A screen of crystals that contain lead by effective electron mass

The question addressed here is which of 14 crystals that contain lead reaches an effective electron mass of 0.83 mₑ, allowing a deviation of 0.03 mₑ. Candidates were calculated singly with r2SCAN in the unnamed plane-wave code. Before these calculations, all structures were relaxed with PBE.

Values of the minimum direct gap from earlier calculations are available for all candidates and are shown in the table.

| candidate | minimum direct gap (eV) |
|---|---|
| NaLaTi4Pb2O12 (P-42m) | 2.1 |
| Si4PbC5 (R3m) | 1.2 |
| SrSc4PbO8 (Amm2) | 3.2 |
| Hg5PbS6 (Pm) | 0.7 |
| Si2PbN4 (Cc) | 1.3 |
| PbTiO3 (I4/m) | 2.8 |
| SnPb6Se7 (I4/mmm) | 0.4 |
| YTaPb2O6 (Amm2) | 3.6 |
| TiSnPb2O6 (P4mm) | 2.5 |
| ZrTi2Pb3O9 (P4mm) | 3.2 |
| SrY4PbO8 (Amm2) | 3.7 |
| SrAg4PbO4 (C2) | 2.3 |
| Ba4ZrHfPb2O12 (P4/mmm) | 0.6 |
| Pb2BrClF2 (P4mm) | 3.5 |

In earlier results for crystals that contain lead, crystals with a larger minimum direct gap have mostly shown a larger effective electron mass. This observation is used to choose among the candidates.

Starting with Pb2BrClF2, the result is 0.46 mₑ. As the result falls short of the target, the search moves to a larger minimum direct gap. The next candidate, SrY4PbO8 (3.7 eV), yields 0.84 mₑ. Since the value is within the tolerance, this crystal is identified as the one sought, and no further candidates need to be examined.